To identify the biaxial strain in the (001) plane giving a band gap of 0.73 eV (tolerance 0.01 eV) for WMoSe2S2 (Pm), we performed LDA calculations in GPAW at several settings. The crystal structures had previously been relaxed with PBE+D3(BJ). Runs are available at -4.5, -3, -1.5 and 0 % and at no other settings.

The initial setting of 0 % results in 0.69 eV. An undershoot at the very first run, which used the outermost setting, leaves a single direction open. Moving one step in that direction, to -3 %, gives 0.78 eV. A straight line through the last two runs reaches the target at about -1.3 %. The nearest available setting is -1.5 %, which gives 0.73 eV. This lies within the tolerance, and the search ends here.